I want the lattice parameter a of In2Ge2O7 (C2/m) to come to 6.6135 Å, within 0.0040 Å, and I search for the pressure that achieves this with PBEsol calculations in VASP 6.6.1. For this exercise, runs are possible at 0, 5, 10 and 15 GPa only.

I begin with 0 GPa, which yields 6.6583 Å. The value so far is too high. Since pressure usually shortens the lattice parameters, I know which side to search on, and I try 10 GPa next. It gives 6.5881 Å.

The linear estimate from the last two runs is about 6.4 GPa. I use 5 GPa, the nearest available setting, which gives 6.6145 Å. That is within the tolerance, which ends the search.